For AlAs (zinc blende), we search for the pressure that gives a lattice parameter a of 5.5928 Å within 0.0070 Å, using PBE in Quantum ESPRESSO 7.5. Runs exist only at the following settings: 0, 2, 4 and 6 GPa.

At 0 GPa, the first calculation yields 5.7338 Å.

The value so far is too high. Since pressure usually shortens the lattice parameters, the search moves to 4 GPa, which gives 5.6332 Å.

A straight line through the last two runs reaches the target at about 5.6 GPa. The nearest available setting is 6 GPa, which gives 5.5906 Å.

This lies within the tolerance, so the search stops.